Target: an ionisation energy of 7.573 eV, within 0.090 eV. Candidates: 14 films that contain phosphorus. Each is calculated in turn with PBE0@PBE in GPAW. The geometries come from a prior relaxation with PBE.

The following table gives the band gap of the candidates. These values come from earlier calculations.

```
candidate,crystal structure,film,band gap (eV)
AlGa2P2N(100),Imm2,5.5 Å,1.79
Al3BP4(010),Cm,9.3 Å,2.88
Ga5AsP4(010),Cm,7.9 Å,2.59
Al2SbP(11-20),R3m,16.6 Å,1.70
AlGa3BP5(100),–,"9 Å, B at the surface",2.20
GaP(10-10),wurtzite,16.8 Å,2.79
InP(110),zinc blende,10.5 Å,2.28
Al4GaAs2P3(100),Imm2,7.9 Å,2.66
NaSrP(10-10),P-62m,20.0 Å,1.87
ZnP2O6(001),C2/c,4.7 Å,5.41
AlGa3InP5(100),–,"9 Å, In at the surface",2.58
LiPS3(110),C2/m,5.6 Å,3.98
GaInAsP(11-20),P3m1,4.1 Å,3.27
Al5Ga5As6P4(11-20),–,"10 Å, P at the surface",2.10
```

For films that contain phosphorus, earlier results link the band gap to the ionisation energy. A larger band gap mostly means a higher ionisation energy. Candidates are chosen accordingly. The first candidate is Al4GaAs2P3(100). Its ionisation energy comes out as 6.311 eV. The last result is too low. A crystal with a larger band gap is next. This is LiPS3(110), with a band gap of 3.98 eV. It gives 7.533 eV. The tolerance is met. This crystal is the result of the search.